Goal: which of 12 crystals that contain hafnium has a formation energy of -1.792 eV/atom, within 0.090 eV/atom? Formation energy calculated one candidate at a time, with SevenNet-0+D3(BJ) in SevenNet.

Below is the volume per atom for every candidate, taken from earlier calculations.

```
candidate   structure  volume per atom (Å³)
KLaHf2O6       P4/mmm                13.823
Zr3HfO8         P-4m2                11.352
HfSiGe2O8        C2/m                 9.801
CaHf2PbO6      P4/mmm                13.857
HfSiGe2O8        Immm                 9.932
HfPtSe4          P2/m                21.691
HfTiSe4          P2_1                20.992
ZrHfTi2O8        Pmmm                11.719
HfTi2Pb3O9       Cmmm                12.950
Zr3HfSe6S2         Pm                23.596
HfO2         P4_2/nmc                11.023
ZrHfTiGeO8        I-4                10.620
```

For crystals that contain hafnium, a larger volume per atom mostly goes with a higher formation energy. That is from earlier results. We use it to pick the next candidate.

1. Run 1 is HfPtSe4. Its formation energy comes out at -0.814 eV/atom.
2. Too high. Next comes CaHf2PbO6, whose volume per atom is smaller at 13.857 Å³. Its result is -3.005 eV/atom.
3. Too low a result points to a larger volume per atom, and HfTiSe4, at 20.992 Å³, is calculated next, yielding -1.133 eV/atom.

Search stopped. The results so far and the search rule say the wanted crystal should have a volume per atom between 13.857 Å³ and 20.992 Å³. No untried candidate falls in that range. Closest result: HfTiSe4, with -1.133 eV/atom.